Finding the pressure that gives H2C4SN (P2_1/c) a chosen band gap

The band gap of H2C4SN (P2_1/c) is to be brought to 2.428 eV, within 0.020 eV, by a suitable choice of pressure. The calculations use LDA in VASP 6.6.1. Structural relaxation had been done earlier, with HSE06+D3. The choice is limited to 0, 1.5, 3, 4.5 and 6 GPa, since these are the only settings at which runs can be made.

A first run is made at 4.5 GPa. It gives 2.532 eV. This lies above the target. To see which way the value moves, a second run is made at 1.5 GPa, which gives 2.793 eV. Following a straight line through the last two runs, the target lies near 5.7 GPa. The next run uses 6 GPa, the nearest setting, and gives 2.420 eV. The target, 2.428 eV, is reached within the tolerance, so the search ends.